The task is to find the biaxial strain in the (111) plane at which HfTa3C4 (Pm-3m) has a maximum zone-centre phonon frequency without LO shift of 566.8 cm⁻¹, to within 2.0 cm⁻¹. I use SevenNet-0 in SevenNet 0.13.0 for the runs. Calculations can be run at 0, +1, +2 and +3 %, but not at values in between or beyond these.

The first run, at 0 %, gives 590.5 cm⁻¹. Because the first run, at the end of the range, gave a value that was too high, I could only move in one direction. I chose +1 % and obtained 578.7 cm⁻¹. Drawing a straight line through the last two points, I expect the target at about +2.0 %. The run at +2 %, the nearest setting, gives 566.5 cm⁻¹. The search is complete after three runs, as the result falls within the tolerance.